Screening crystals that contain zinc for a specified bulk modulus

Which of 14 crystals that contain zinc has a bulk modulus of 109.27 GPa, within 4.00 GPa? The bulk modulus is calculated with MACE-MPA-0+D3(BJ) in MACE, one candidate at a time. The volume per atom of each candidate, known from earlier calculations, is listed below.

| candidate | volume per atom (Å³) |
|---|---|
| ZnO (zinc blende) | 12.161 |
| MnZnPCl (R3m) | 21.978 |
| Mg3Zn4O7 (Imm2) | 12.018 |
| Na2ZnSnO4 (C222_1) | 15.017 |
| ZnCdPbO4 (Pmma) | 13.801 |
| Mg2Zn3Cd3O8 (Pm) | 13.615 |
| Zn3Cd2HgS6 (P3m1) | 22.381 |
| MgZnIn4O8 (F-43m) | 12.918 |
| HfZnAl2N4 (Pm) | 11.887 |
| HfZnO3 (R3c) | 11.708 |
| MgZn2CdO4 (Pm) | 13.055 |
| Zn4SiGeO8 (I-4) | 11.989 |
| MgZnCd2Se4 (Pm) | 26.643 |
| ZnCdHg2Te4 (Pmm2) | 33.434 |

The choice is guided by earlier results for crystals that contain zinc: a larger volume per atom usually comes with a lower bulk modulus.

For ZnCdHg2Te4, the first candidate, the bulk modulus is 42.36 GPa. The value lies below the target, so Zn3Cd2HgS6 is chosen for its smaller volume per atom, 22.381 Å³. It yields 63.90 GPa. The result lies below the target, so Na2ZnSnO4 is tried next, as its volume per atom is smaller (15.017 Å³). It gives 53.32 GPa. The result for Na2ZnSnO4 moved away from the target, against the rule of thumb, so volume per atom is not all that counts. Since the value is below the target, a crystal with a smaller volume per atom is chosen next. This is HfZnO3 (11.708 Å³), which gives 126.39 GPa. Following a linear estimate, the target should lie at a volume per atom of about 12.483 Å³. No remaining crystal is closer to this than ZnO, at 12.161 Å³. Its result is 138.17 GPa. The rule of thumb fails for ZnO, whose result lies further from the target. The volume per atom is not the only factor. Since the value is above the target, a crystal with a larger volume per atom is chosen next. This is Mg2Zn3Cd3O8 (13.615 Å³), which gives 110.96 GPa. This is within the tolerance, and the search stops at this crystal after six runs.